Question: at which share of K replaced by Na does the volume per atom of K5CuSb2 (R-3m) reach 33.76 Å³, within 0.40 Å³? Answered with PBEsol calculations in VASP. Only the settings 0, 20, 60, 80 and 100 % are open for runs.

At 60 % the calculation gives 29.23 Å³.

Too low. One run does not show which way to go, so a second run is made at 20 %: 33.96 Å³.

This meets the target within the tolerance, and no further runs are needed.

Exactly 33.76 Å³ corresponds to about 21.7 %, by interpolation.